**Na2MgC2O6 (R-3): adjusting pressure to reach a required volume per atom**

Problem: determine the pressure that gives Na2MgC2O6 (R-3) a volume per atom of 10.48 Å³ ± 0.05 Å³. Method: PBE, as run in the unnamed plane-wave code. Only the settings 0, 2.5, 5 and 7.5 GPa can be computed.

The first run, at 7.5 GPa, gives 9.90 Å³. Result so far: too low. Physical basis for the next step: pressure lowers the volume per atom. Next setting: 5 GPa, giving 10.18 Å³.

The last two results, joined by a straight line, meet the target at about 2.3 GPa. At 2.5 GPa, the available setting closest to this, the result is 10.50 Å³. Since this value is within the tolerance, no further run is needed. In total, the search took three runs.